Solving for biaxial strain in the (0001) plane at a prescribed volume per atom of Hf2MoCN2 (P3m1)

Task: find the biaxial strain in the (0001) plane at which Hf2MoCN2 (P3m1) has a volume per atom of 11.059 Å³ (tolerance 0.009 Å³). Method: PBEsol, in Quantum ESPRESSO 7.5. Only the settings -1.5, -1, -0.5 and 0 % are available for calculation.

Starting at -1.5 %: 10.939 Å³. It is known that stretching a crystal usually gives it more volume. With the value too low, the search moves to -1 %, which gives 11.000 Å³.

By a straight line through the last two points, the target lies at about -0.52 %. Next run at -0.5 %, the nearest possible setting, gives 11.060 Å³. That meets the target of 11.059 Å³ within the tolerance, so no further run is needed.